Screening of crystals of space group C2 for a given band gap

We looked for a band gap of 0.534 eV, within 0.020 eV, among 9 crystals of space group C2. One candidate at a time was calculated with r2SCAN+D3(BJ) in the unnamed code.

The table below lists the mean nearest-neighbour distance of each candidate, taken from earlier calculations.

| candidate | mean nearest-neighbour distance (Å) |
|---|---|
| AlGa2In3P6 | 2.4149 |
| Te2Se | 2.6341 |
| AlGa2In3As6 | 2.5033 |
| Ga2CuAgTe2Se2 | 2.4944 |
| ZrHf2Te2Se2S2 | 2.6412 |
| TeSe11 | 2.4028 |
| AlGa2In3Sb6 | 2.7028 |
| NbBr2O | 2.2219 |
| Hf3Te2Se2S2 | 2.6360 |

Among crystals of space group C2, a larger mean nearest-neighbour distance mostly goes with a smaller band gap, according to earlier results. We use this to guide the search. Te2Se was calculated first and gave a band gap of 0.575 eV. To lower the result, the next candidate needed a larger mean nearest-neighbour distance. ZrHf2Te2Se2S2, with 2.6412 Å, gave 0.475 eV. The last result fell short of the target. We therefore moved to a smaller mean nearest-neighbour distance and calculated Hf3Te2Se2S2 (2.6360 Å), obtaining 0.543 eV. It is therefore the crystal that was looked for. The search required three runs.